Using PBE in the unnamed code, we compute the electronic permittivity of 13 crystals that contain nitrogen one by one until a candidate reaches 5.21 within 0.20.

Earlier calculations give the following values of minimum direct gap for the candidates.

| candidate | minimum direct gap (eV) |
|---|---|
| Y2ScInN4 (R-3m) | 1.52 |
| Si5GeN8 (I-4) | 3.65 |
| Sc2GaN3 (Immm) | 1.73 |
| Y2ScGaN4 (R-3m) | 1.45 |
| Si3N4 (Fd-3m) | 3.38 |
| ScBN2 (P3m1) | 2.45 |
| NaGe2N3 (Cmc2_1) | 2.45 |
| ScAl3Ga2N6 (C2/m) | 2.98 |
| AlN (wurtzite) | 4.03 |
| Sc3Ga2N5 (C2/m) | 1.55 |
| BN (zinc blende) | 8.79 |
| HfSi2N4 (Cc) | 2.04 |
| Al5GaN6 (P31m) | 3.61 |

The choice of candidates follows a trend seen in earlier results for crystals that contain nitrogen. In these, a larger minimum direct gap usually comes with a lower electronic permittivity.

Our first calculation, for Sc2GaN3, gives 9.79. A larger minimum direct gap should lower the result, so we calculate Si5GeN8, with 3.65 eV, and find 4.88. From a straight line through the two most recent results, the target corresponds to a minimum direct gap of about 3.52 eV. The closest remaining crystal is Al5GaN6 (3.61 eV), with a result of 4.76. Contrary to the rule of thumb, Al5GaN6 takes the value further from the target. The minimum direct gap evidently does not decide the outcome alone, and the search goes on. To bring the value up, we move to Si3N4, which has a smaller minimum direct gap (3.38 eV). Its result is 5.31. The value matches the target of 5.21 within the tolerance, so this crystal ends the search after four runs.